To find the strain along [010] under uniaxial stress that gives FeCoNiPt (Pmmm) a density of 13.21 g/cm³ within 0.01 g/cm³, I ran a series of LDA calculations with SIESTA. I could run the calculations only at the following settings: -2, -1, 0, +1 and +2 %.

The starting point was 0 %, where the value came out as 13.24 g/cm³. The last result was too high, and because stretching a crystal usually lowers its density, the following run used +2 %. It returned 13.17 g/cm³. From a straight line through the previous two runs, I estimated about +0.9 %. The nearest setting available was +1 %, where the value came out as 13.21 g/cm³. The target is met at +1 %, with 13.21 g/cm³.